## What pressure gives HfTiS4 (P2/m) the wanted density

I search for the pressure that gives HfTiS4 (P2/m) a density of 5.08 g/cm³ (tolerance 0.02 g/cm³), calculating with PBE+D3(BJ) in VASP. My calculations are restricted to 0, 1, 2 and 4 GPa, so the answer has to come from those runs.

Starting point: 0 GPa, giving 4.96 g/cm³. Pressure raises the density. With the current value too low, that points me to 2 GPa, and the run there gives 5.19 g/cm³. A straight line through the last two runs reaches the target at about 1.0 GPa. The nearest available setting is 1 GPa, which gives 5.08 g/cm³. This is close enough to 5.08 g/cm³, and the search ends.